A mean nearest-neighbour distance of 2.382 Å, within 0.001 Å, was sought for Al3GaAs3P (Cm) by varying the thickness of a film with (010) faces. All runs were performed with SevenNet-0 in SevenNet 0.13.0. Only the values 4, 6, 8 and 10 Å can be sampled in the calculations.

Initially, a value of 2.396 Å was obtained at 8 Å. The result exceeds the target. Since one run cannot indicate the direction, a further run was made at 6 Å, which yielded 2.390 Å. Continuing in the same direction, a run was made at 4 Å, which yielded 2.382 Å. This result is within the tolerance, so the search was concluded.